The pressure is sought at which the mean nearest-neighbour distance of NbC (rock salt) comes to 2.2394 Å (tolerance 0.0010 Å). Method: PET-MAD-S 1.6 in UPET. Runs can be made at 0, 1.5, 3 and 6 GPa only.

First, at 0 GPa, the result is 2.2501 Å. The value is too high. Since pressure usually brings the atoms closer together, the next setting is 1.5 GPa, which gives 2.2445 Å.

The last two runs, joined by a straight line, point to about 2.9 GPa. At 3 GPa, the closest available, the result is 2.2389 Å. This lies within the tolerance. Done after three runs.

Here are the runs in the order they were carried out.

| pressure (GPa) | mean nearest-neighbour distance (Å) |
|---|---|
| 0 | 2.2501 |
| 1.5 | 2.2445 |
| 3 | 2.2389 |